Finding the biaxial strain in the (001) plane that gives GeSn3O8 (Pmmm) the wanted band gap

I want to find the biaxial strain in the (001) plane at which GeSn3O8 (Pmmm) has a band gap of 0.93 eV, to within 0.02 eV. The runs use PBEsol in GPAW 26.7.0. The calculations can be set up at -1.5, -1, -0.5 and 0 %, and at no other settings.

First run: at 0 %, the value is 0.73 eV. The value from the first run, taken at an end of the range, was too low. The settings left to try all lie on the same side of it. Of these, -0.5 % is next, with a result of 0.83 eV. A straight line through the last two runs reaches the target at about -1.00 %. The nearest available setting is -1 %, which gives 0.94 eV. The target of 0.93 eV is now met within the tolerance, so the search ends after three runs.